Find the share of Cr replaced by Al for which the formation energy of ZnCr2S4 (spinel) equals -1.0123 eV/atom, within 0.0100 eV/atom. The calculations use PBE and run in VASP 6.6.1. The allowed settings are 0, 25, 50, 75 and 100 %. We cannot run a calculation at any other setting.

The first setting is 75 %. The value there is -0.9552 eV/atom. This is too high. One run does not show which way to go. So a second run is made at 25 %. It gives -0.8269 eV/atom.

By a linear estimate, the target is reached at about 97 %. We take 100 %, the nearest setting. The run gives -1.0166 eV/atom. This is within the tolerance, so the search ends.

The next table sums up every run described above. The order is the order of the runs.

| share replaced (%) | formation energy (eV/atom) |
|---|---|
| 75 | -0.9552 |
| 25 | -0.8269 |
| 100 | -1.0166 |